Search among films with (111) faces for a given ionisation energy

Sought among 8 films with (111) faces: an ionisation energy of 7.633 eV, within 0.100 eV. Candidates are calculated one at a time with PBE in VASP. Below are the band gaps of all candidates, as calculated earlier.

```
candidate       crystal structure                              film  band gap (eV)
Ge(111)                   diamond                  16.6 Å, H-capped            0.2
Li4Cu2Te3(111)                  –           11 Å, Cu at the surface            0.9
Si3H(111)                       –  10 Å, H-capped, H at the surface            1.1
Mg2Sn(111)           antifluorite                             7.9 Å            0.4
BaF2(111)                fluorite                            10.9 Å            6.1
Ca2BrF3(111)                    –           13 Å, Br at the surface            4.3
SrF2(111)                fluorite                            13.5 Å            6.3
K2PtCl6(111)                Fm-3m                             5.8 Å            2.1
```

In earlier results for films with (111) faces, band gaps and ionisation energies mostly rise together: a larger band gap usually means a higher ionisation energy. This guides the choice. First candidate: Ca2BrF3(111), 7.510 eV. Since the target is undershot, the next candidate is BaF2(111), whose band gap is larger at 6.1 eV, and it returns 7.250 eV. For BaF2(111) the value went the wrong way, so band gap is not the only factor. Continuing. Since the target is undershot, the next candidate is SrF2(111), whose band gap is larger at 6.3 eV, and it returns 7.655 eV. Close enough to 7.633 eV, so this is the crystal sought.